**Finding the thickness of a film with (110) faces that gives AlAs (zinc blende) a chosen ionisation energy**

Using PBEsol+D3(BJ) in SIESTA 5.4.2, we look for the thickness of a film with (110) faces that brings the ionisation energy of AlAs (zinc blende) to 5.260 eV, within 0.004 eV. The geometries used here come from an earlier relaxation with PBE. The set of possible runs is fixed: 4.1, 8.1, 12.2 and 16.2 Å.

At 8.1 Å, the first value obtained is 5.319 eV. The value is too high, but one run alone does not tell us which way to move. A second run at 12.2 Å gives 5.271 eV. Since the last step fell short of the target while moving the right way, we continue to 16.2 Å. The result is 5.260 eV. The result lies within the tolerance, which ends the search after three runs.